The aim was to find the thickness of a film with (110) faces at which the density of states near the Fermi level of AlCo (CsCl type) reached 0.53 states/eV per atom within 0.01 states/eV per atom. This was determined from LDA calculations in GPAW. Prior to these calculations, the structures were relaxed with PBE. The grid of settings comprised 6, 10.1, 14.1 and 18.1 Å only.

The initial setting was 6 Å, giving 0.95 states/eV per atom.

A value that was too high came from the first run, which used an extreme setting. The remaining settings all lay on one side, so 14.1 Å was taken next, with a result of 0.53 states/eV per atom. This agreed with the target of 0.53 states/eV per atom within the tolerance, and no more runs were needed after two runs.